Which of 13 crystals that contain tin has an effective hole mass of 0.67 mₑ, within 0.03 mₑ? The effective hole mass is calculated for one candidate at a time with PBE+D3(BJ) in VASP 6.6.1.

Earlier calculations provide the band gap for every candidate, as shown below.

```
candidate    structure  band gap (eV)
CaSnO2            P4mm           1.43
Pt2SnS6          P-31m           0.92
MgZnSnO4        Pmc2_1           1.82
MgCdSn2O4           Pm           0.55
HfSnS4           P-3m1           0.91
Hf3SnS8           P2/m           0.44
TiSi4Sn3S16      I-4m2           0.51
ZnCdSn2O4       P4/nmm           0.99
Zr2Sn3Se5S5       P3m1           0.37
Zr4Hf3SnS16       C2/m           0.43
Hf2Sn2Se5S3         Cm           0.47
ZrSn2S6           C2/m           0.46
ZnSnO2              Cm           1.19
```

The choice is guided by earlier results for crystals that contain tin, in which the effective hole mass is mostly larger where the band gap is larger.

For Zr2Sn3Se5S5, the first candidate, the effective hole mass comes out as 0.33 mₑ.

Too low, so the search turns to a larger band gap, choosing MgCdSn2O4 (0.55 eV), which gives 1.17 mₑ.

The last two results, joined by a straight line, point to a band gap near 0.44 eV. Among those left, Hf3SnS8 at 0.44 eV is closest, and it gives 0.65 mₑ.

This meets the target of 0.67 mₑ within the tolerance, so the crystal is the one looked for.